Among 12 crystals of space group Immm that contain palladium, a crystal with a Debye temperature of 326.6 K within 9.0 K is sought. The Debye temperature is obtained for one candidate after another from PBEsol calculations in VASP.

Values of the mean nearest-neighbour distance from earlier calculations are available for all candidates and are tabulated below.

```
candidate  mean nearest-neighbour distance (Å)
K2PdO2                                   2.258
Ba2PdO3                                  2.231
NbPd2                                    2.776
PdW2B2                                   2.070
Ca2MgPd2                                 2.815
Ca2PdO3                                  2.072
Sr2PdSe3                                 2.661
VPd2                                     2.662
Ca2AgPd2                                 2.768
Sr2PdO3                                  2.157
TaPd2                                    2.761
Ca2CdPd2                                 2.811
```

Among crystals of space group Immm that contain palladium, a larger mean nearest-neighbour distance has in earlier results mostly gone with a lower Debye temperature. The choice of candidates is guided accordingly.

Starting with VPd2, the calculation yields a Debye temperature of 409.7 K.

To lower the result, the next crystal has a larger mean nearest-neighbour distance: Ca2MgPd2, at 2.815 Å. Its calculation gives 279.6 K.

A linear estimate from the last two results places the target near a mean nearest-neighbour distance of 2.760 Å. The closest remaining candidate is TaPd2, at 2.761 Å. Its result is 332.3 K.

This crystal meets the target of 326.6 K within the tolerance and is the one sought.